## Target mean nearest-neighbour distance for SiGe9 (R3m): a search over biaxial strain in the (10-10) plane

Using PET-MAD-S 1.6 in UPET, I look for the biaxial strain in the (10-10) plane at which SiGe9 (R3m) reaches a mean nearest-neighbour distance of 2.448 Å, within 0.002 Å. The settings I can compute are limited to -1.5, 0, +1.5 and +3 %.

Run one, at 0 %: 2.441 Å. The value so far is too low. Since stretching a crystal usually moves its atoms apart, I moved to +1.5 %, which gives 2.449 Å.

With 2.449 Å at +1.5 %, the target of 2.448 Å is met, using two runs in all. By interpolation, the setting for exactly 2.448 Å is about +1.31 %.